Which of 10 crystals that contain sulfur reaches a minimum direct gap of 0.25 eV, within 0.06 eV? To answer this, I computed the minimum direct gap of one candidate at a time with LDA in Quantum ESPRESSO. The crystal structures were relaxed beforehand with PBEsol.

The candidates and their known mean atomic masses are shown in the table below.

```json
[
  {"candidate": "Cd5TeSe2S2", "structure": "I-4m2", "mean atomic mass (u)": 91},
  {"candidate": "Cd2SeS", "structure": "P3m1", "mean atomic mass (u)": 84},
  {"candidate": "Zn3Be2Se4S", "structure": "I-4m2", "mean atomic mass (u)": 56},
  {"candidate": "ZnCdSeS", "structure": "P3m1", "mean atomic mass (u)": 72},
  {"candidate": "Zn3HgPbS5", "structure": "R3m", "mean atomic mass (u)": 76},
  {"candidate": "CaS", "structure": "rock salt", "mean atomic mass (u)": 36},
  {"candidate": "NaAg2PS4", "structure": "I-42m", "mean atomic mass (u)": 50},
  {"candidate": "Pb2SeS", "structure": "R-3m", "mean atomic mass (u)": 131},
  {"candidate": "MgZn2Cd3S6", "structure": "P3m1", "mean atomic mass (u)": 57},
  {"candidate": "ZrS2", "structure": "P4_2/nmc", "mean atomic mass (u)": 52}
]
```

I chose candidates using a trend seen in earlier results for crystals that contain sulfur: those with a higher mean atomic mass mostly have a smaller minimum direct gap.

The first candidate was NaAg2PS4, for which I obtained a minimum direct gap of 1.83 eV.

That is too high. Moving to a higher mean atomic mass, I calculated Cd5TeSe2S2, whose mean atomic mass is 91 u, and found 0.26 eV.

This crystal is therefore the one I was looking for.